# Choice of biaxial strain in the (0001) plane for a target minimum direct gap of AlAgS2 (P6_3/mmc)

For AlAgS2 (P6_3/mmc), the biaxial strain in the (0001) plane giving a minimum direct gap of 2.656 eV (within 0.004 eV) is determined by MS0 calculations in VASP. Runs can be made at 0, +1, +2 and +3 % and at no other settings.

At 0 %, the first run yields 2.589 eV.

With the value of the first run too low at the extreme setting, the search can proceed in one direction only. It continues with +2 %, giving 2.657 eV.

This is within tolerance of the target, 2.656 eV, and the search ends after two runs.

Exactly 2.656 eV corresponds, by interpolation, to about +1.97 %.